The search concerns 14 crystals that contain silicon, of which one with a minimum direct gap of 3.2 eV (within 0.1 eV) is wanted. Each minimum direct gap is calculated separately with PBE in CP2K. For each candidate, the mean nearest-neighbour distance from earlier calculations is shown in the table.

| candidate | mean nearest-neighbour distance (Å) |
|---|---|
| Si4GeSn (P3m1) | 2.4330 |
| SiGeN2O (Cc) | 1.7028 |
| SiSnC (P3m1) | 2.1280 |
| Zr2SiGeO8 (I-4) | 1.8055 |
| Si5Ge6Sn (Cm) | 2.4412 |
| SiSn3O8 (R-3) | 1.9299 |
| TiSiN2O (Cm) | 1.7310 |
| ZrSi2SnO8 (Pm) | 1.8769 |
| HfSiSn2O8 (C2) | 1.8160 |
| BaSiN2 (Cmce) | 2.0228 |
| ZrPtSi (half-Heusler) | 2.6545 |
| MgSiO3 (R-3c) | 1.7023 |
| LuNbSi2O8 (I-4m2) | 1.7274 |
| ZrSiN2O (Cc) | 1.7366 |

Earlier results for crystals that contain silicon indicate that a larger mean nearest-neighbour distance mostly comes with a smaller minimum direct gap, and the candidates are chosen with this in mind.

For ZrSi2SnO8, taken first, the minimum direct gap is found to be 1.8 eV. This is too low, so a crystal with a smaller mean nearest-neighbour distance is taken next: MgSiO3, with 1.7023 Å. It gives 3.8 eV. From a linear estimate through the last two results, the target corresponds to a mean nearest-neighbour distance of about 1.7547 Å. The closest remaining candidate is ZrSiN2O, with 1.7366 Å, which yields 3.3 eV. With this result, the search is concluded. This crystal meets the target.